**A target change in volume per atom among point defects in crystals that contain oxygen**

The aim is to find, among 13 point defects in crystals that contain oxygen, a crystal whose change in volume per atom comes to 2.53 % within 0.30 %. The change in volume per atom of one candidate at a time is calculated with PBEsol in the unnamed code. For each candidate, the distance to the site's neighbours is already available from earlier calculations and is collected in the table that follows.

```
candidate  crystal structure                      defect  mean distance to neighbours (Å)
CoPdO2                  R-3m                    14.3% Fe                             1.88
Ba2IrO4               I4/mmm  In-doped, cell of 35 atoms                             2.13
Mg3Nb6O11              P-3m1  As-doped, cell of 40 atoms                             2.50
La3FeO6                   R3   P-doped, cell of 30 atoms                             2.78
CdO                 P4_2/mnm  Al-doped, cell of 32 atoms                             1.81
TaNbAl2O8                 Cm  Ge-doped, cell of 36 atoms                             1.91
NaTiO2                   R3m  Pb-doped, cell of 28 atoms                             2.41
TaAlO4                  Pbcn   W-doped, cell of 48 atoms                             1.98
MgO                rock salt   P-doped, cell of 32 atoms                             2.34
LaCu7O12                Im-3  Pt-doped, cell of 40 atoms                             1.98
Ta2VO6              P4_2/mnm   S-doped, cell of 36 atoms                             2.30
Sr2TiO4               I4/mmm   W-doped, cell of 63 atoms                             1.94
Ta2O5                   Pmmn                    6.25% Sb                             1.99
```

Among point defects in crystals that contain oxygen, earlier results indicate that a larger distance to the site's neighbours mostly goes with a larger change in volume per atom, so the search was steered by the distance to the site's neighbours of each candidate. The search starts with P-doped MgO, whose change in volume per atom comes out at 7.14 %. Since the value lies above the target, the search moves to a smaller distance to the site's neighbours and takes W-doped Sr2TiO4 (1.94 Å), which yields 0.69 %. A linear estimate from the last two results suggests a distance to the site's neighbours of about 2.05 Å. Among the crystals not yet calculated, Ta2O5 with 6.25% Sb is the closest, at 1.99 Å, and its result is -0.07 %. The result for Ta2O5 with 6.25% Sb moved away from the target, against the rule of thumb, which shows that the distance to the site's neighbours is not all that matters. The search continues from here. Being below the target, this calls for a larger distance to the site's neighbours. The next candidate is therefore S-doped Ta2VO6, whose distance to the site's neighbours of 2.30 Å leads to 2.48 %. The search ends with S-doped Ta2VO6, whose value of 2.48 % meets the target after four runs in total.